Finding a crystal with the wanted volume per atom among crystals of two elements

We look for a crystal with a volume per atom of 13.463 Å³, give or take 0.700 Å³, among 13 crystals of two elements. The volume per atom is computed for one candidate after another, with rev-vdW-DF2 in VASP. We already have the mean atomic mass for all candidates, as listed below.

| candidate | mean atomic mass (u) |
|---|---|
| CrBr2 (P-1) | 70.6 |
| GeH4 (P2_12_12_1) | 15.3 |
| CO (rock salt) | 14.0 |
| LaZn3 (Cu3Au type) | 83.8 |
| PdCl2 (R-3m) | 59.1 |
| Se2C (P6_3/mmc) | 56.7 |
| CaTe (rock salt) | 83.8 |
| PdS2 (CdI2 type) | 56.8 |
| TiS2 (Pa-3) | 37.3 |
| GeO (Pnma) | 44.3 |
| LiC12 (P6/mmm) | 11.6 |
| CrCl3 (P3_212) | 39.6 |
| CuSn (NiAs type) | 91.1 |

For crystals of two elements, earlier calculations suggest that the mean atomic mass and the volume per atom tend to rise together: a higher mean atomic mass mostly means a larger volume per atom. That guides which candidate to try.

1. We start with GeO, which gives a volume per atom of 16.111 Å³.
2. The result is too high, so the next mean atomic mass should be lower. TiS2 has 37.3 u. It gives 17.799 Å³.
3. The result for TiS2 moved away from the target, against the rule of thumb, so the mean atomic mass is clearly not all that counts. We carry on with the search. Being too high, this points towards a lower mean atomic mass. The candidate GeH4, with a mean atomic mass of 15.3 u, gives 13.472 Å³.

The calculation for GeH4 gives 13.472 Å³ and meets the target. The search took three runs.